This section determines the biaxial strain in the (0001) plane at which the minimum direct gap of SiC (P6_3mc) reaches 3.268 eV, within 0.005 eV. The question is answered by calculations with PBE in GPAW 26.7.0. Calculations can be performed only at the following settings: -2.4, -1.6, -0.8 and 0 %.

A first calculation is carried out at 0 % and returns 3.333 eV. The search began at the edge of the range of settings, where the computed value proved too high. All remaining candidates lie on a single side, and among them -0.8 % is examined next, with a result of 3.306 eV.

The last two runs, joined by a straight line, indicate the target at roughly -1.93 %. The closest setting that can be used is -1.6 %, where the result is 3.270 eV. The result is therefore close enough to the target of 3.268 eV, and the search ends after three runs.